### Solving for the strain along a shortest lattice vector under uniaxial stress at which HfSeS (single layer) reaches a target ionisation energy

The strain along a shortest lattice vector under uniaxial stress is varied for HfSeS (single layer). The aim is an ionisation energy of 5.93 eV, with a tolerance of 0.01 eV. GPAW 26.7.0 computes each run with LDA. The search is limited to the settings -1.6, -0.8, 0, +0.8 and +1.6 %.

The first run is at 0 %. It gives 5.87 eV. The value is too low. With one run, the direction is unclear. We add a run at +0.8 %, with result 5.93 eV. The result is close enough to 5.93 eV. No further run is needed.